Finding a crystal with a set formation energy among crystals that contain tellurium

This search covers 10 crystals that contain tellurium. It looks for a formation energy of −0.805 eV/atom, within 0.040 eV/atom. Each run is a PBEsol calculation in Quantum ESPRESSO for a single candidate.

The candidates and their known mean atomic masses are as follows.

| candidate | structure | mean atomic mass (u) |
|---|---|---|
| Zn5TeSe2S2 | I-4m2 | 67.7 |
| K4TeSe | R-3m | 60.5 |
| Hg5TeS4 | I-4m2 | 125.9 |
| CdSnPbTe4 | R3m | 135.5 |
| InCuTe2 | I-42d | 108.4 |
| Sn3TeSeS2 | P-1 | 89.5 |
| KYTe2 | R-3m | 95.8 |
| VSbTe4 | Pmn2_1 | 113.9 |
| Nb5Te4 | I4/m | 108.3 |
| SnPb4TeS4 | R3m | 120.3 |

Guide for the search: earlier results for crystals that contain tellurium. In these, the formation energy is mostly higher where the mean atomic mass is higher. First, Sn3TeSeS2 is tried. Its formation energy is −0.353 eV/atom. The last result is too high. A crystal with a lower mean atomic mass is next. This is K4TeSe, with a mean atomic mass of 60.5 u. It gives −1.035 eV/atom. A straight line through the last two results puts the target at a mean atomic mass of about 70.3 u. Among those left, Zn5TeSe2S2 comes nearest, at 67.7 u. It gives −0.644 eV/atom. Outcome: no crystal found. Range expected for the mean atomic mass: 60.5 u to 67.7 u. This range follows from the results so far and the search rule. No untried candidate lies within it. Closest result: −0.644 eV/atom, obtained for Zn5TeSe2S2. Runs made in total: three runs.